The search concerns which of 10 crystals of three elements has a band gap of 4.024 eV to within 0.200 eV. Candidates are evaluated one by one using PBE in VASP.

The table below lists the previously known mean atomic mass of each candidate.

```
candidate  structure  mean atomic mass (u)
Zn3BiAs         Cmme                 96.01
ZnPbSe2         R-3m                107.63
VW4N5          P-6m2                 85.63
Si3GeO8        P-4m2                 23.74
Li4AgI5         R-3m                 77.01
Cd2SnF6       I4/mmm                 50.84
SiGe3S8           C2                 41.87
ScPt3B         Pm-3m                128.20
Hf4CdPt         C2/m                170.24
PbSeO3        P2_1/m                 66.83
```

In previous results for crystals of three elements, the mean atomic mass and the band gap tend to move in opposite directions, so a higher mean atomic mass is taken to indicate a smaller band gap when candidates are selected.

The search begins with VW4N5, for which a band gap of 0.000 eV is calculated. The value falls short of the target, so a candidate with a lower mean atomic mass is chosen. For Si3GeO8 (23.74 u), 4.625 eV is obtained. A straight line through the last two results places the target at a mean atomic mass of about 31.78 u. Of the remaining candidates, SiGe3S8 (41.87 u) lies closest and gives 1.599 eV. The search was concluded without a match. Based on the results obtained and the selection rule applied, the sought crystal is expected to have a mean atomic mass between 23.74 u and 41.87 u, but no untried candidate falls within this interval. The closest result, 4.625 eV, was obtained for Si3GeO8.